Which pressure gives ZrAs (P6_3/mmc) a lattice parameter c of 12.7505 Å, within 0.0200 Å? We address this with PBEsol calculations in the unnamed code. Calculations are available only at 0, 4, 8 and 16 GPa.

The initial setting is 0 GPa. It yields 12.8304 Å. The current result is too high. It is known that pressure usually shortens the lattice parameters. This points to 8 GPa, which yields 12.6617 Å.

A linear estimate from the last two runs points to about 3.8 GPa. We run the closest available setting, 4 GPa. This yields 12.7409 Å. With this result inside the tolerance, the search stops.